### Target band gap for HfTiO4 (C2/m): search over the strain along [010] under uniaxial stress

Calculations with PBEsol in VASP are used to find at which strain along [010] under uniaxial stress the band gap of HfTiO4 (C2/m) comes to 2.744 eV, within 0.010 eV. Calculations can be done at -1.5, 0, +1.5 and +3 % only.

The search begins at -1.5 %, which gives 2.835 eV. The search started at an end of the range. That result is too high. The remaining settings all lie on one side. We run +1.5 % next and obtain 2.682 eV. Drawing a straight line through the last two results gives about +0.3 %. At 0 %, the nearest setting, the result is 2.746 eV. This lies within the tolerance. The search stops here, after three runs.